# Tuning the in-plane stress of Ti3AlC2 (P6_3/mmc) by biaxial strain in the (0001) plane

The aim is to find the biaxial strain in the (0001) plane that gives Ti3AlC2 (P6_3/mmc) an in-plane stress of 3.1 GPa, to within 0.6 GPa. Runs with PET-OMat-S in UPET settle the question. Runs are available only at the following settings: -1.5, -0.75, +0.75 and +1.5 %.

The first run, at −0.75 %, gives −2.9 GPa.
Going to +1.5 % is the natural next step, because the value is too low and more stretching needs more tensile stress. The run at +1.5 % gives 5.2 GPa.
A linear estimate from the last two runs points to about +0.92 %. The run is made at +0.75 %, the nearest available setting, and yields 2.7 GPa.
That is within the tolerance of the target, so the search ends after three runs in total.